## Search over strain along [1-100] under uniaxial stress for a target density in SnC (P6_3mc)

At which strain along [1-100] under uniaxial stress does the density of SnC (P6_3mc) come to 6.60 g/cm³, within 0.01 g/cm³? This is determined by calculations with PET-OMat-S in UPET 0.3.1. Runs can only be made at the following settings: -3, -1.5, 0, +1.5 and +3 %.

Starting at 0 %, the result is 6.62 g/cm³. The result so far is too high, and stretching a crystal usually lowers its density. On that basis the search continues with +1.5 %, which returns 6.56 g/cm³. Neither 0 % nor +1.5 % gives a result within tolerance, although the target of 6.60 g/cm³ lies between them and no setting exists in between. The better of the two is 0 %, at 6.62 g/cm³. A linear estimate places the target at approximately +0.5 %.